### Finding the thickness of a hydrogen-capped film with (110) faces that gives GeSn (zinc blende) the minimum direct gap I want

The aim is to locate the thickness of a hydrogen-capped film with (110) faces for which the minimum direct gap of GeSn (zinc blende) comes to 1.16 eV within 0.06 eV, using PBEsol in Quantum ESPRESSO 7.5. Keep in mind that the available settings are limited to 4.3, 6.5, 8.6 and 10.8 Å.

The first run, at 8.6 Å, gives 0.77 eV.

The result lies below the target, and a second run at 6.5 Å is needed to see which way the value moves. It comes out at 1.18 eV. This is close enough to the target of 1.16 eV, and the search ends after two runs.